Which of 10 crystals with the rock-salt structure that contain selenium has a density of 5.979 g/cm³, within 0.100 g/cm³? The density is calculated with r2SCAN in the unnamed code, one candidate at a time.

For each candidate, the mean atomic mass is known in advance. It is listed here.

```
candidate  mean atomic mass (u)
NdSe                      111.6
AlSe                       53.0
CaSe                       59.5
CdSe                       95.7
PbSe                      143.1
ZnSe                       72.2
BaSe                      108.2
LaSe                      108.9
HgSe                      139.8
ScSe                       62.0
```

Earlier calculations on crystals with the rock-salt structure that contain selenium show that the density mostly increases with the mean atomic mass. This rule, which we apply only to crystals with the rock-salt structure that contain selenium, guides the choice. The first candidate is CdSe, and its density comes out as 6.917 g/cm³. This is too high, so we turn to a crystal with a lower mean atomic mass: ZnSe, with 72.2 u. It gives 6.381 g/cm³. The linear estimate from the last two results is a mean atomic mass of about 54.6 u. We take AlSe, whose mean atomic mass of 53.0 u is nearest, and obtain 4.377 g/cm³. A straight line through the last two results puts the target at a mean atomic mass of about 68.3 u. Of the remaining crystals, ScSe comes nearest (62.0 u), and it gives 5.055 g/cm³. The last step is to compare the remaining candidates with the range the search now calls for. By the search rule and the results so far, a mean atomic mass between 62.0 u and 72.2 u is needed to reach 5.979 g/cm³. None of the untried candidates has one. With four runs made in total, the search ends, and the closest result belongs to ZnSe, with 6.381 g/cm³.